This search looks for the biaxial strain in the (11-20) plane at which the density of WMoN2 (R3) comes to 12.464 g/cm³, within 0.030 g/cm³. Each run uses MACE-MPA-0 in MACE. Only the values -1.2, 0, +1.2 and +2.4 % can be sampled in the calculations.

The first run, at 0 %, gives 12.864 g/cm³. The value is too high at this point. We moved to +1.2 %, since stretching a crystal usually lowers its density. The new value is 12.674 g/cm³. A straight line through the last two runs reaches the target at about +2.5 %. The nearest available setting is +2.4 %, which gives 12.476 g/cm³. This value is close enough to the target. The search is complete after three runs.